This search goes through 11 crystals of 5 elements to find a formation energy of -2.4151 eV/atom, within 0.1000 eV/atom. We calculate the formation energy with PBEsol in SIESTA 5.4.2 for one crystal at a time.

The table below lists the mean atomic mass of each candidate, which is already known:

```
candidate              mean atomic mass (u)
Li4Zn2SiGeO8 (Pm)                     24.20
La4Cu2AgHgSb8 (I-42m)                122.83
Mg3Zn2CdSe3S3 (Cm)                    54.10
CdPb3Te2SeS (P1)                     137.53
Co2NiCu8Ag4Rh (P4mm)                  76.21
InNi2Au2Pd2Ge (P3m1)                 113.95
CsCaHfNbO6 (F-43m)                    54.04
HfSiGeSnO8 (P-1)                      43.83
Ta2Nb2Sb3As4P (Cm)                   103.64
Li4Mg2SiGeO8 (Pm)                     19.07
Rb2KTa3B2O12 (Amm2)                   48.32
```

To choose among the candidates, the search uses what earlier results show for crystals of 5 elements, namely that a higher mean atomic mass mostly comes with a higher formation energy.

For La4Cu2AgHgSb8, the first candidate, the calculated formation energy is -0.7099 eV/atom.

Too high, so we pick a crystal with a lower mean atomic mass, namely Mg3Zn2CdSe3S3 at 54.10 u. It yields -0.9731 eV/atom.

Since the value is too high, we choose Li4Mg2SiGeO8, with a lower mean atomic mass of 19.07 u. The calculation gives -2.4339 eV/atom.

This value meets the target of -2.4151 eV/atom, so the search has found its crystal.